Question: for which pressure is the band gap of TaAsO4 (Cmmm) equal to 0.729 eV, within 0.010 eV? I settle it with calculations at the PBEsol level in GPAW. Runs are only possible at 0, 1.5, 3 and 4.5 GPa.

I start at 4.5 GPa, which gives 0.561 eV. I began with the setting at the end of the range. The value there is too low, so the remaining candidates all lie on one side, and I continue with 1.5 GPa, which gives 0.694 eV. Since the last step helped but did not reach the target, I go further, to 0 GPa. The result is 0.761 eV. Since 0 GPa and 1.5 GPa are adjacent settings whose results straddle the target of 0.729 eV, and both fall outside the tolerance, no setting succeeds. I report 0 GPa as the closest, with 0.761 eV, and an interpolated estimate of about 0.7 GPa.